**Which of the crystals of two elements has the wanted elastic constant C33**

The aim is to find, among 10 crystals of two elements, one whose elastic constant C33 is 487.06 GPa within 20.00 GPa. Candidates are done one at a time, with r2SCAN+D3(BJ)-ATM in the unnamed plane-wave code. The candidates and their volumes per atom from earlier calculations are listed in the table.

```
candidate        volume per atom (Å³)
GeO2 (rutile)                     9.3
HfO2 (rutile)                    12.5
GaSe (P6_3/mmc)                  24.8
ZnCl2 (R-3m)                     21.2
SnO2 (rutile)                    12.0
AlP (wurtzite)                   20.4
MgCl2 (R-3m)                     22.3
SiO2 (rutile)                     7.8
Al2O3 (R-3c)                      8.4
CdCl2 (R-3m)                     25.0
```

For crystals of two elements, earlier results link volume per atom and elastic constant C33. A larger volume per atom usually comes with a lower elastic constant C33. The next candidate is chosen on this basis. The search starts with GaSe. The result is 30.63 GPa. The result is below the target, so a crystal with a smaller volume per atom comes next. This is HfO2, with 12.5 Å³. Its result is 491.79 GPa. This crystal is the one sought. No further candidates need checking.